Which biaxial strain in the (0001) plane brings the mean nearest-neighbour distance of Ga3InP4 (R3m) to 2.3638 Å, within 0.0020 Å? Calculations with PBEsol in Quantum ESPRESSO 7.5 can answer this. No settings other than -3, -1.5, 0, +1.5 and +3 % can be used for the runs.

At 0 %, the calculation gives 2.3710 Å. At this point the result is too high. It is known that stretching a crystal usually moves its atoms apart, so the search moves to -1.5 %. This gives 2.3634 Å. That is close enough to the target of 2.3638 Å, and the search concludes after two runs.